I have 12 crystals of space group Cm to choose from and want one with a band gap of 1.274 eV, within 0.100 eV. The band gap is calculated with PBE in ABINIT, candidate by candidate. For each candidate, the formation energy is known from earlier calculations and is given here.

```
candidate	formation energy (eV/atom)
ScGaIn2N4	-0.443
Al5Ga3As7P	-0.448
Si4SN4O	-1.256
Al8As7P	-0.508
YNb	0.295
GaIn5N6	0.038
ZrTa2W3C6	-0.293
ZrHfTiPb3O9	-2.410
AlIn3O6	-1.737
YScGa4N6	-0.812
Ga2In4Sb3As3	-0.162
Al3In4BN8	-0.328
```

Earlier results on crystals of space group Cm link a higher formation energy to a smaller band gap in most cases, and I rely on that when picking candidates.

My first calculation is for GaIn5N6, and it gives 0.000 eV. The result lies below the target. Next I take Al8As7P, with a lower formation energy of -0.508 eV/atom, and obtain 1.483 eV. If I draw a straight line through the last two results, the target falls at a formation energy of about -0.431 eV/atom. The closest remaining candidate is ScGaIn2N4, at -0.443 eV/atom, and it yields 0.868 eV. To bring the value up, I go to a crystal with a lower formation energy: Al5Ga3As7P (-0.448 eV/atom). It gives 1.213 eV. So this is the crystal the search was after, and I stop here.